### Finding the biaxial strain in the (100) plane at which GeS (Pnma) reaches a target volume per atom

Finding the biaxial strain in the (100) plane at which the volume per atom of GeS (Pnma) is 21.75 Å³, within 0.06 Å³, took several rev-vdW-DF2 calculations in Quantum ESPRESSO, which I describe below. The settings open to us are 0, +1, +2 and +3 %, and no other values can be run.

My starting point was 0 %, and the result there was 20.92 Å³. The value so far was too low, and since stretching a crystal usually gives it more volume, the next setting had to lie on the side that corrects this. I chose +2 %, which gave 21.56 Å³.

On a straight line through the previous two points the target falls at about +2.6 %. Taking the nearest setting, +3 %, gave 21.86 Å³. The search ended without a match. The target of 21.75 Å³ lies between the results for the neighbouring settings +2 % and +3 %, but neither comes within the tolerance. +3 % is the closer one, giving 21.86 Å³. Interpolating linearly between the two, the target would be reached at about +2.6 %.